Screening zinc-doped crystals for a given substitution energy

Which of 15 zinc-doped crystals has a substitution energy of 0.53 eV, within 0.02 eV? We calculate the substitution energy one candidate at a time with PBE+D3(BJ) in GPAW.

Known values of the distance to the site's neighbours, from earlier calculations, are as follows:

| candidate | crystal structure | defect | mean distance to neighbours (Å) |
|---|---|---|---|
| GaIn3Se3S | P3m1 | Zn-doped, cell of 32 atoms | 2.515 |
| Ga8Se5S3 | P3m1 | Zn-doped, cell of 48 atoms | 2.429 |
| Ga3InSe2S2 | P3m1 | Zn-doped, cell of 32 atoms | 2.370 |
| Ga4SeS3 | Cm | Zn-doped, cell of 32 atoms | 2.409 |
| In4TeSe2S | P3m1 | Zn-doped, cell of 32 atoms | 2.531 |
| GaIn3Se2S2 | P3m1 | Zn-doped, −3% biaxial strain in the (0001) plane, cell of 32 atoms | 2.477 |
| GaInSeS | R3m | Zn-doped, cell of 28 atoms | 2.446 |
| Ga3InSe3S | P3m1 | Zn-doped, cell of 32 atoms | 2.483 |
| GaTe | P-6m2 | Zn-doped, cell of 32 atoms | 2.574 |
| InS | P6_3/mmc | Zn-doped, cell of 32 atoms | 2.430 |
| CdPbTe2 | R3m | Zn-doped, cell of 28 atoms | 2.649 |
| GaS | R-3m | Zn-doped, cell of 28 atoms | 2.365 |
| GaInS2 | R3m | Zn-doped, cell of 28 atoms | 2.433 |
| Al4TeSeS2 | P3m1 | Zn-doped, cell of 32 atoms | 2.424 |
| GaSe | P6_3/mmc | Zn-doped, −0.8% biaxial strain in the (0001) plane, cell of 32 atoms | 2.429 |

Among zinc-doped crystals, a larger distance to the site's neighbours has mostly gone with a lower substitution energy in earlier results, and the search uses this as a guide. We begin with Zn-doped GaTe, which gives 0.31 eV. The result falls short of the target. We move to a smaller distance to the site's neighbours and take Zn-doped GaIn3Se3S (2.515 Å), which yields 0.54 eV. That meets the target of 0.53 eV within the tolerance. The search ends here, after two runs.